Screening crystals that contain nitrogen for a set value of density

The search concerns 9 crystals that contain nitrogen. The aim is to find one with a density of 14.90 g/cm³ ± 0.20 g/cm³, calculating the candidates one at a time with PET-OMat-S in UPET.

The mean atomic mass of each candidate is already known and is listed below.

| candidate | structure | mean atomic mass (u) |
|---|---|---|
| MgIr3N | Pm-3m | 122.99 |
| YSc2InN4 | P2/m | 43.71 |
| ScZrN2 | P4/mmm | 41.05 |
| In6Sb5N | P-4m2 | 109.31 |
| Ti4AlCN4 | R3m | 28.65 |
| Hf2Nb2AlN5 | I4/mmm | 63.98 |
| AlSbAsN | P3m1 | 59.42 |
| AlIn5N6 | P3m1 | 57.09 |
| Mg3NCl3 | Pm-3m | 27.61 |

Among crystals that contain nitrogen, a higher mean atomic mass has mostly gone with a higher density in earlier results. The choice of candidates follows this. For the first candidate, ScZrN2, the calculated density is 5.78 g/cm³. This is too low, so a crystal with a higher mean atomic mass is next: MgIr3N, with 122.99 u. It gives 14.78 g/cm³. The result matches the target of 14.90 g/cm³ within the tolerance. This crystal is the one looked for.